**Finding the biaxial strain in the (0001) plane that gives W2C (P-31m) a target volume per atom**

Goal: the biaxial strain in the (0001) plane at which W2C (P-31m) has a volume per atom of 12.224 Å³, within 0.010 Å³. Calculations with PBEsol in SIESTA. Runs are possible only at -2.25, -1.5, -0.75 and 0 %.

Start at 0 %, giving 12.395 Å³. The result so far is too high, and stretching a crystal usually gives it more volume. -0.75 % is therefore next and gives 12.306 Å³. By a linear estimate the target lies at about -1.44 %. Next run at -1.5 %, the nearest setting: 12.225 Å³. This is within tolerance, and the search ends after three runs.